In this exercise we look among 9 crystals of space group P3m1 for one with a minimum direct gap of 1.19 eV, within 0.09 eV. The minimum direct gap is calculated for one candidate at a time with SCAN in VASP. The crystal structures used here had been relaxed beforehand with PBEsol.

We can use the mean atomic mass, which is already known for all candidates, and which the table below lists.

```
candidate  mean atomic mass (u)
LaYTe3                    122.1
ScAl5N6                    22.0
BaGeCO                     59.5
ZnCdSe2                    83.9
Mg2AsI                     62.6
MgZnO2                     30.4
SiC7                       14.0
LaYSe3                     92.9
YAlN2                      36.0
```

Since earlier results for crystals of space group P3m1 show that those with a higher mean atomic mass mostly have a smaller minimum direct gap, we let the mean atomic mass guide our choice.

Our first choice is BaGeCO. Its minimum direct gap is 1.34 eV. Because the value is above the target, we look for a higher mean atomic mass and take Mg2AsI (62.6 u). Its result is 2.25 eV. The result for Mg2AsI moved away from the target, against the rule of thumb, so the mean atomic mass is not all that counts. We continue the search. Since we are above the target, the next candidate should have a higher mean atomic mass. We choose LaYSe3, whose mean atomic mass is 92.9 u, and get 2.05 eV. Too high. A crystal with a higher mean atomic mass should bring us closer, so we try LaYTe3 with 122.1 u, which gives 1.28 eV. This matches the target of 1.19 eV, so the search stops after four runs.